# On the pressure needed for a given lattice parameter c in SiO2 (P3_121)

To find the pressure that brings the lattice parameter c of SiO2 (P3_121) to 5.306 Å within 0.008 Å, runs with LAK in VASP 6.6.1 are made at several settings. Runs could be performed at 0, 2, 4 and 8 GPa and at no other settings.

The search begins at 0 GPa, which gives 5.413 Å.

The value so far was too high. Since pressure usually shortens the lattice parameters, the next run moved to 2 GPa, which gave 5.355 Å.

By a linear estimate from the last two runs, the target lies at about 3.7 GPa. At 4 GPa, the nearest setting available, the value is 5.307 Å.

The result falls within the tolerance, which concluded the search.